This search looks for the share of Sb replaced by Te at which the lattice parameter a of AlSb (zinc blende) comes to 6.2810 Å, within 0.0020 Å. Each run uses PBE in VASP. Only the values 0, 6.25, 12.5 and 25 % can be sampled in the calculations.

At 6.25 %, the first run gives 6.2482 Å. The value is too low. With one run, the direction is not yet known. A second run at 0 % gives 6.2318 Å. The value moved away from the target. The next run goes the other way, to 12.5 %. It gives 6.2559 Å. The last two runs, joined by a straight line, point to about 25.5 %. At 25 %, the nearest available setting, the result is 6.2815 Å. This result lies close enough to the target of 6.2810 Å. The search stops after four runs.